### Search among crystals with the half-Heusler structure for a given Drude plasma energy

This section searches 13 crystals with the half-Heusler structure for one with a Drude plasma energy of 7.743 eV to within 0.200 eV, calculating the Drude plasma energy of each candidate in turn with PBEsol in VASP 6.6.1.

The candidates and their Fermi velocity, taken from earlier calculations:

| candidate | mean Fermi velocity (×10⁵ m/s) |
|---|---|
| InAuBi | 8.059 |
| TaNiSi | 3.881 |
| MnPdSb | 7.928 |
| MnPtSb | 7.773 |
| RuMoSi | 3.639 |
| AlCoNi | 1.670 |
| PtIrGe | 9.815 |
| InAgAu | 11.265 |
| CoSiGe | 6.583 |
| VRuSi | 2.314 |
| AlCoPt | 2.224 |
| IrMoSi | 3.846 |
| HfCoSi | 1.712 |

In earlier results for crystals with the half-Heusler structure, Fermi velocity and Drude plasma energy mostly rise together, with a higher Fermi velocity corresponding to a higher Drude plasma energy. Candidates are chosen accordingly. The search begins with MnPdSb, for which the calculated Drude plasma energy is 5.097 eV. Too low. Moving to a higher Fermi velocity, PtIrGe (9.815 ×10⁵ m/s) is calculated next and gives 7.147 eV. From the last two results, a linear estimate places the target at a Fermi velocity of about 10.364 ×10⁵ m/s. The candidate nearest to this is InAgAu, with a Fermi velocity of 11.265 ×10⁵ m/s. It gives 8.061 eV. The closest result was that of InAgAu, 8.061 eV. By the computed values and the search rule, the wanted Fermi velocity lies between 9.815 ×10⁵ m/s and 11.265 ×10⁵ m/s. The list of untried candidates contains none in this range, and the search ends here without a match.